The task is to find the share of Pd replaced by Ir at which the longitudinal speed of sound of Pd (fcc) reaches 5.21 km/s, within 0.02 km/s. We answer this with PBEsol calculations in VASP 6.6.1. Runs can only be done at the following settings: 0, 25, 50, 75 and 100 %.

The first run, at 0 %, gives 4.74 km/s. The first run, at the outermost setting, gave a value that is too low. With that, the search can only move in one direction. Next comes 25 %, with a result of 5.06 km/s. The last step went the right way but not far enough, so we go further, to 50 %. That gives 5.21 km/s. That is close enough to 5.21 km/s, and the search ends after three runs.